### Notes on biaxial strain in the (001) plane and the target maximum zone-centre phonon frequency without LO shift of FeSi (P2_13)

Question: at which biaxial strain in the (001) plane does the maximum zone-centre phonon frequency without LO shift of FeSi (P2_13) reach 481.87 cm⁻¹, within 1.00 cm⁻¹? Calculations with PBEsol in VASP 6.6.1 are used to find out. Calculations are limited to -0.8, 0, +0.8 and +1.6 %.

Starting at +0.8 %, the calculation gives 476.20 cm⁻¹. Since the value is too low and the trend is unknown, a test run follows at +1.6 %: 471.61 cm⁻¹. Straight-line estimate: -0.19 %. The run at 0 %, nearest to it, yields 481.50 cm⁻¹. Close enough to 481.87 cm⁻¹. Stopped after three runs.

Each run from the steps above appears here in sequence.

| strain (%) | max. phonon at Γ, no LO shift (cm⁻¹) |
|---|---|
| 0.8 | 476.20 |
| 1.6 | 471.61 |
| 0 | 481.50 |